For Ta2Co3Mo3 (Amm2), we are looking for the pressure that gives a mean nearest-neighbour distance of 2.5848 Å within 0.0010 Å. Each run is an EAM calculation in LAMMPS. We can carry out the calculations at 0, 3, 6 and 9 GPa, and at no other settings.

First up is the run at 0 GPa, which gives 2.6020 Å.

So far the result is too high. Since pressure usually brings the atoms closer together, we moved to 6 GPa next, and that gave 2.5845 Å.

That does it. At 6 GPa the result is 2.5845 Å, which meets the target of 2.5848 Å, after two runs in total.

An interpolation between the runs puts the setting for exactly 2.5848 Å at about 5.90 GPa.